I want the transverse strain of Sn3Te2Se (P-3m1) to come to 0.169 %, within 0.030 %, and I search for the strain along [0001] under uniaxial stress that achieves this with WC calculations in GPAW. I can only run the calculations at -1, -0.5, +0.5 and +1 %, so the answer must be picked from these settings.

I start at -1 % and get 0.345 %.

With the value too high, I look at what we know: a crystal that is stretched in one direction usually shrinks across it. This points me to +0.5 %, and that run gives -0.155 %.

I fit a straight line to the last two runs and read off about -0.47 %. The run at -0.5 %, the nearest available setting, gives 0.177 %.

This meets the target of 0.169 % within the tolerance, and the search stops.